An ionisation energy of 8.264 eV, within 0.200 eV, is sought among 15 films with (100) faces. For this purpose, the candidates are calculated individually with VASP 6.6.1 at the HSEsol level. The geometries were not relaxed in these calculations but had been optimized earlier with PBEsol. Values of band gap from earlier calculations are given below for all candidates.

| candidate | crystal structure | film | band gap (eV) |
|---|---|---|---|
| CuAgO(100) | P4_322 | 4.4 Å | 1.4 |
| Si3GeSn2(100) | I-4m2 | 8.3 Å, H-capped | 1.5 |
| ZnHg2Te2Se(100) | Imm2 | 4.4 Å | 2.0 |
| Bi2SeO2(100) | I4/mmm | 7.7 Å | 2.1 |
| Ag2Se(100) | P2_12_12_1 | 9.0 Å | 1.7 |
| HfTiO4(100) | C2 | 4.9 Å | 5.5 |
| SnO2(100) | rutile | 7.1 Å | 3.0 |
| In2PN(100) | – | 8 Å, P at the surface | 1.6 |
| Ti4SeO7(100) | – | 12 Å, Se at the surface | 2.2 |
| Al2O3(100) | C2/m | 11.5 Å | 6.1 |
| Al5As2P3(100) | Imm2 | 7.9 Å | 2.0 |
| ZrTiO4(100) | I-4m2 | 3.9 Å | 5.3 |
| SiGeSn(100) | C2/m | 18.6 Å, H-capped | 0.9 |
| Sr2Zn2SbAsF2(100) | – | 8 Å, Sb at the surface | 1.1 |
| PaSbP(100) | – | 9 Å, P at the surface | 0.4 |

Candidates were chosen with reference to earlier results for films with (100) faces, which show that a larger band gap mostly goes with a higher ionisation energy.

For Si3GeSn2(100), the first candidate, the ionisation energy is calculated to be 4.913 eV. As the value falls short of the target, a candidate with a larger band gap is chosen, namely ZrTiO4(100) (5.3 eV), which yields 8.322 eV. This crystal is thus the one sought, and no further candidates were calculated. In total, two runs were made.